Which of the 11 crystals of space group Pmm2 that contain platinum has a density of states near the Fermi level of 0.342 states/eV per atom, to within 0.030 states/eV per atom? Calculations with PBEsol in VASP 6.6.1 answer this, taking one candidate at a time. Values of volume per atom for the candidates, from earlier calculations:

\begin{tabular}{lr}
\hline
candidate & volume per atom (Å³) \\
\hline
NiPtSiGe & 13.684 \\
MnFe2Ni2Pt3 & 12.836 \\
Ga2In3Pt3 & 19.382 \\
MnFePdPt & 13.742 \\
In2Cd3Pt3 & 17.967 \\
MnFe2Ni4Pt & 11.547 \\
Fe2Ni4PdPt & 11.870 \\
MnNi6Pt & 11.298 \\
CuPtMo2 & 14.220 \\
AgPtMo2 & 15.240 \\
Zn2Cd3Pt3 & 16.149 \\
\hline
\end{tabular}

In earlier results for crystals of space group Pmm2 that contain platinum, the density of states near the Fermi level mostly falls as the volume per atom rises: a larger volume per atom goes with a lower density of states near the Fermi level. The candidates are chosen accordingly.

Starting with MnFe2Ni2Pt3, the calculated density of states near the Fermi level is 0.960 states/eV per atom.

Too high. Next: Zn2Cd3Pt3, with a larger volume per atom (16.149 Å³). Result: 0.396 states/eV per atom.

The result exceeds the target. The next candidate has a larger volume per atom: In2Cd3Pt3 (17.967 Å³), giving 0.331 states/eV per atom.

This is the crystal sought. The search is complete after three runs.